A wanted density for ScGe2SbTe5 (P3m1) by adjusting the pressure

Sought: the pressure that brings the density of ScGe2SbTe5 (P3m1) to 6.08 g/cm³, within 0.01 g/cm³. Each run uses rev-vdW-DF2 in VASP 6.6.1. The available settings are 0, 0.5, 1 and 2 GPa. No other setting can be run.

The first run, at 2 GPa, gives 6.27 g/cm³.

It is known that pressure raises the density. Because the current value is too high, the next run used 1 GPa and obtained 6.15 g/cm³.

By a straight line through the last two runs, the target lies at about 0.42 GPa. Taking the nearest setting, 0.5 GPa, the result is 6.08 g/cm³.

Since the result is within the tolerance, the search ends.